Finding the pressure that gives CsGaO2 (Fd-3m) a set density

At which pressure does the density of CsGaO2 (Fd-3m) reach 5.54 g/cm³, within 0.04 g/cm³? PBEsol calculations in VASP 6.6.1 answer this. The available settings are 0, 5, 10 and 15 GPa, and no others.

We start at 0 GPa and obtain 5.26 g/cm³. So far the result is too low, and pressure raises the density. The search therefore moves to 10 GPa and obtains 5.77 g/cm³. A straight line through the last two results points to roughly 5.5 GPa. We take 5 GPa, the nearest setting available, and get 5.53 g/cm³. That meets the target 5.54 g/cm³ within the tolerance. Search complete after three runs.

Below are the runs described above, in order of execution.

```
pressure (GPa)  density (g/cm³)
0                          5.26
10                         5.77
5                          5.53
```